### Tuning the Fermi velocity of Al2NiRu (P4/mmm) by strain along [001] under uniaxial stress

This memo reports a search for the strain along [001] under uniaxial stress at which Al2NiRu (P4/mmm) has a Fermi velocity of 5.188 ×10⁵ m/s, to within 0.007 ×10⁵ m/s. All runs use RPBE in the unnamed plane-wave code. Only the following settings can be checked: -0.8, 0, +0.8 and +1.6 %.

First, at −0.8 %: 5.230 ×10⁵ m/s. Run one was made at the end of the range and returned too high a value. That leaves settings on one side only. 0 % comes next and gives 5.186 ×10⁵ m/s.

That is within tolerance of the target, so the search stops here. Between the runs, interpolation puts exactly 5.188 ×10⁵ m/s at about −0.036 %.